For W2MoSi6 (C222), the aim is to find the strain along [100] under uniaxial stress at which the mean nearest-neighbour distance comes to 2.5448 Å, within 0.0006 Å, using PBEsol calculations in GPAW. Within this work, runs are possible at 0, +1.5, +3 and +4.5 % and at no other settings.

With 0 % as the first setting, the result is 2.5576 Å. A value that is too high at an end of the range leaves just one direction to go. So the search moves to +3 %. This run gives 2.5511 Å. Although the last step moved toward the target, it fell short, and +4.5 % is tried next, giving 2.5452 Å. Here the tolerance is met, and the search stops after three runs in total.